### Which of the crystals of space group P3m1 has the wanted mean nearest-neighbour distance

We searched 8 crystals of space group P3m1 for one with a mean nearest-neighbour distance of 2.547 Å, within 0.007 Å, computing the mean nearest-neighbour distance of each candidate in turn with rev-vdW-DF2 in VASP. The table gives the known mean atomic mass of every candidate.

| candidate | mean atomic mass (u) |
|---|---|
| ScGa2BN4 | 31 |
| Ge2BiAsSe5 | 92 |
| Hf2TiSe3S3 | 82 |
| VWTeSe3 | 100 |
| TiTaTe3Se | 115 |
| TiPd4Te6Se4 | 104 |
| TiW3Te3Se5 | 115 |
| CdSiAsCl | 63 |

Among crystals of space group P3m1, a higher mean atomic mass has mostly gone with a larger mean nearest-neighbour distance in earlier results, and this guides which candidate to try.

The search began with TiTaTe3Se, with a result of 2.725 Å. The result exceeds the target, so the next choice was VWTeSe3, with its lower mean atomic mass of 100 u. It gives 2.553 Å. With this the target of 2.547 Å is met within the tolerance, and this crystal is the answer.